A search of crystals that contain germanium for a given formation energy

Which of 15 crystals that contain germanium reaches a formation energy of 0.71 eV/atom, within 0.10 eV/atom? Candidates are calculated one after another with PBEsol in VASP. The table lists the volume per atom of every candidate, taken from earlier calculations.

| candidate | structure | volume per atom (Å³) |
|---|---|---|
| Ge3Se2S | I4/mmm | 20.72 |
| ZnGeO3 | C2/c | 11.18 |
| Ge3Pb4C | Amm2 | 28.05 |
| Cd2Ge2TeS3 | Pmmm | 21.31 |
| Ti4Co7Si3Ge3 | R3m | 12.33 |
| Ca2HfGeO6 | Fm-3m | 11.78 |
| Ge2TeS3 | R-3m | 21.20 |
| Ti2SiGe | C222 | 16.01 |
| TaGe | Cmcm | 16.45 |
| Pt6Si2Ge | P31m | 14.70 |
| LuNbSiGeO8 | I-4m2 | 11.25 |
| Sc2SiGe | Amm2 | 18.11 |
| MnAlGe | P4/nmm | 14.38 |
| Ge3SnSe4 | Pm-3m | 22.87 |
| Si2Ge | Pm | 19.76 |

For crystals that contain germanium, earlier results link a larger volume per atom to a higher formation energy in most cases. This trend guides which candidate comes next. First run: Sc2SiGe, giving −0.90 eV/atom. Ge3Pb4C follows, chosen for its larger volume per atom of 28.05 Å³. Result: 0.68 eV/atom. With this result inside the tolerance, this crystal is the answer. The search ends.